Finding the biaxial strain in the (001) plane that gives NiPdSiGe (Pm) a set volume per atom

We want the biaxial strain in the (001) plane at which the volume per atom of NiPdSiGe (Pm) reaches 14.59 Å³, within 0.03 Å³. PBE calculations in VASP 6.6.1 answer this. We restrict the search to the settings we can compute, which are 0, +1.5, +3 and +4.5 %.

Run one uses 0 % and yields 14.37 Å³. Here stretching a crystal usually gives it more volume. Our result is too low, so +3 % is the sensible next step. It yields 14.80 Å³.

The linear estimate from the last two runs is about +1.5 %. The nearest setting we can use is +1.5 %. The result is 14.59 Å³. The result is within the tolerance, so no further run is needed.